For WMoTe3Se (P3m1), we want the pressure at which its minimum optical phonon frequency equals 28.2 cm⁻¹ within 0.5 cm⁻¹. Runs with rev-vdW-DF2 in VASP settle this. Calculations were possible only at 0, 1, 2 and 3 GPa.

The search begins at 0 GPa, with a result of 24.3 cm⁻¹. Because the starting setting was already at the edge of the range, a result that is too low leaves the search with only one direction to move in. Trying 2 GPa next gives 30.8 cm⁻¹.

The straight line through the last two points meets the target at roughly 1.2 GPa. At 1 GPa, the closest available setting, the result is 27.9 cm⁻¹. With this result inside the tolerance, we can stop the search.